## Tuning the mean nearest-neighbour distance of GeO2 (rutile) through the pressure

At which pressure does the mean nearest-neighbour distance of GeO2 (rutile) come to 1.8924 Å, within 0.0010 Å? This is determined here by calculations with PET-OMat-S, carried out in UPET. Only the settings 0, 4, 8 and 16 GPa were available for the runs.

Starting from 0 GPa, the first result is 1.8987 Å. At this point the result is too high. It is known that pressure usually brings the atoms closer together. This points the search toward 8 GPa, where the value is 1.8858 Å. According to a straight line through the previous two runs, the target lies at about 3.9 GPa. At 4 GPa, the setting closest to this, the calculation gives 1.8922 Å. Since this falls within the tolerance, the search is finished.